# Finding the share of K replaced by Na at which KH (rock salt) attains a chosen transverse speed of sound

I sought the share of K replaced by Na at which the transverse speed of sound of KH (rock salt) reaches 2.928 km/s within 0.050 km/s, using PBEsol calculations in SIESTA 5.4.2. Calculations can be carried out only at the following settings: 0, 25, 50, 75 and 100 %.

I began at 0 % and obtained 2.752 km/s. My first run, at an end of the range of settings, fell short of the target. With every remaining setting on one side of it, I continued with 25 % and obtained 2.913 km/s. The result agrees with the target within the tolerance, and the search was complete after two runs.